## A search over pressure for a chosen lattice parameter a of MgZn3O4 (Cm)

The aim was to find the pressure at which the lattice parameter a of MgZn3O4 (Cm) reached 11.66 Å, within 0.01 Å. This was done with PBEsol calculations in VASP 6.6.1. The calculations were restricted to the settings 0, 2.5, 5 and 7.5 GPa, and no other values were accessible.

At 0 GPa, the first run gave 11.81 Å.

Because pressure usually shortens the lattice parameters, and the value obtained so far was too high, the appropriate next setting was 2.5 GPa. It gave 11.73 Å.

A linear estimate from the last two runs put the target at about 4.7 GPa, so the next run was made at the nearest available setting, 5 GPa. It gave 11.66 Å.

This was within the tolerance, and the search ended there.